An effective electron mass of 0.414 mₑ, within 0.020 mₑ, is looked for among 10 crystals of three elements. Candidates are calculated singly with PBEsol in VASP. From earlier calculations, the following values of minimum direct gap are available for the candidates:

```
candidate        minimum direct gap (eV)
AlIn4N5 (R-3m)                       0.6
Al4Sb3P (Pmm2)                       0.6
AgBF4 (Cmcm)                         3.1
ThCdSe3 (Cmcm)                       0.8
Si3SnSe8 (P-4)                       1.6
Li4ZrO4 (Cmcm)                       4.6
Li4GeO4 (Cmcm)                       4.2
SrIF (P6_3/mmc)                      3.6
GaIn3O6 (Pm)                         1.1
Sc3AlN4 (Imm2)                       1.8
```

For crystals of three elements, earlier results indicate that the effective electron mass is mostly larger when the minimum direct gap is larger. This trend was applied when selecting candidates.

First, GaIn3O6 is tried, giving 0.154 mₑ. With the result below the target, AgBF4 is calculated next, as its minimum direct gap of 3.1 eV is larger. This yields 0.619 mₑ. Following a straight line through the last two results, a minimum direct gap of about 2.2 eV should fit. Sc3AlN4, with 1.8 eV, is the nearest remaining and gives 0.439 mₑ. The linear estimate from the last two results is a minimum direct gap of about 1.6 eV. The remaining candidate nearest to that is Si3SnSe8, at 1.6 eV, and it gave 0.411 mₑ. This crystal is therefore the one that was sought, and the search ends after four runs.